At which share of As replaced by Sb does the maximum zone-centre vibration frequency of InAs (zinc blende) reach 198.66 cm⁻¹, within 2.00 cm⁻¹? PET-OMat-S calculations in UPET answer this. The set of possible settings consists of 0, 25, 50, 75 and 100 % and nothing in between.

The search begins at 25 %, which gives 191.06 cm⁻¹.

Since the value is too low and the direction unknown, we add a run at 50 %. It returns 185.26 cm⁻¹.

The value drifts away from the target, so we switch to 0 %. The result is 198.82 cm⁻¹.

With this run the target 198.66 cm⁻¹ is met within the tolerance. The search is complete after three runs.

Interpolation between the runs puts exactly 198.66 cm⁻¹ at about 0.5 %.